Calculations with CHGNet 0.3.0, performed in the chgnet package, are used to locate the biaxial strain in the (0001) plane at which Hf2TiN3 (P-3m1) has a volume per atom of 10.830 Å³, within 0.020 Å³. Within this study, a crystal can be computed at -4.5, -3, -1.5 and 0 % only.

An initial run is made at 0 %, and it gives 11.046 Å³. It is well established that stretching a crystal usually gives it more volume. As the current result was too high, the setting -3 % was the sensible next choice, and it returned 10.820 Å³. This meets the target within the tolerance, and two runs were needed in all.